### Candidates for a given density of states near the Fermi level from crystals that contain manganese

This search covers 13 crystals that contain manganese. The target is a density of states near the Fermi level of 0.12 states/eV per atom, within 0.03 states/eV per atom. r2SCAN+rVV10 calculations in the unnamed code are run for one candidate at a time.

The volume per atom of each candidate is known from earlier calculations. The values are listed below.

| candidate | volume per atom (Å³) |
|---|---|
| MnAg2Sn (Heusler) | 18.1 |
| MnFe3Co2Pt2 (Pmmm) | 12.9 |
| MnCo5Pt2 (I4/mmm) | 12.5 |
| Mn3Ir (P6_3/mmc) | 11.3 |
| MnFe4Co3 (Im-3m) | 11.4 |
| Mn3Cr3Ir2 (P-6m2) | 11.7 |
| MnGeTe3 (R-3) | 28.4 |
| Li2MnCoP2 (P-4m2) | 13.1 |
| MnNi4Ge3 (Im-3m) | 12.1 |
| Mn6AlNi (Pm-3) | 14.2 |
| Ti2MnSe2S4 (P3m1) | 19.9 |
| TiMnRh2 (Heusler) | 14.2 |
| MnRh2Sn (Heusler) | 15.1 |

The choice of candidates follows a trend seen in earlier results for crystals that contain manganese. In these, a larger volume per atom usually comes with a lower density of states near the Fermi level. First, MnFe4Co3 is calculated. The result is 0.42 states/eV per atom. The result exceeds the target. So we choose MnRh2Sn, whose volume per atom is larger at 15.1 Å³. Its result is 0.29 states/eV per atom. The target is estimated at a volume per atom of about 19.9 Å³ by a straight line through the last two points, and Ti2MnSe2S4, with 19.9 Å³, is the closest remaining choice. It gives 0.13 states/eV per atom. This matches the target of 0.12 states/eV per atom within the tolerance. It is the crystal that was sought.